For InNi2 (P6_3/mmc), the lattice parameter c is to be brought to 5.1128 Å, within 0.0080 Å, by choice of pressure. Each run is a calculation with MACE-MPA-0 in MACE. Runs can be carried out at 0, 4, 8, 12 and 16 GPa and at no other setting.

The first run, at 0 GPa, gives 5.2310 Å. The current result is too high. It is known that pressure usually shortens the lattice parameters. The search therefore moves to 4 GPa, which yields 5.1760 Å.

Fitting a straight line to the last two runs gives roughly 8.6 GPa. The closest setting is 8 GPa, where the value is 5.1278 Å. The last step went the right way but not far enough, so the next run is at 12 GPa, further on. It gives 5.0853 Å. No setting meets the tolerance. The target 5.1128 Å lies between the results for 8 GPa and 12 GPa, which are neighbours, but neither result is close enough. The closest is 8 GPa, with 5.1278 Å. A straight line between the two results reaches the target at about 9.4 GPa.